**Matching a target maximum zone-centre phonon frequency without LO shift within crystals that contain indium**

Which of 12 crystals that contain indium has a maximum zone-centre phonon frequency without LO shift of 696.44 cm⁻¹, within 20.00 cm⁻¹? I calculate the maximum zone-centre phonon frequency without LO shift one candidate at a time with PET-MAD-S 1.6 in UPET. Known mean nearest-neighbour distances from earlier calculations, one per candidate:

```
candidate    structure  mean nearest-neighbour distance (Å)
InAuTe2          I-42d                                 2.77
Sc2InN3           Immm                                 2.24
Al2Ga3InSb6         Cm                                 2.67
GaIn5SbAs5        P3m1                                 2.61
Li4InGe          P-6m2                                 2.64
Sc2Ga2InN5        Immm                                 2.15
InAlSb2            R3m                                 2.71
Ca3Zr3In2N2      P-4m2                                 2.49
Y2ScInN4          R-3m                                 2.35
Sr2InCdHg4        R-3m                                 3.22
Ba2InSbO6       P4/mmm                                 2.18
InAuSb2            R3m                                 2.71
```

I rely on a trend from earlier results for crystals that contain indium: those whose mean nearest-neighbour distance is larger mostly have a maximum zone-centre phonon frequency without LO shift that is lower. The search begins with Li4InGe, with a maximum zone-centre phonon frequency without LO shift of 391.42 cm⁻¹. Too low. I pick Ba2InSbO6, with a smaller mean nearest-neighbour distance of 2.18 Å, and get 703.87 cm⁻¹. This crystal fits the requirement. Search complete.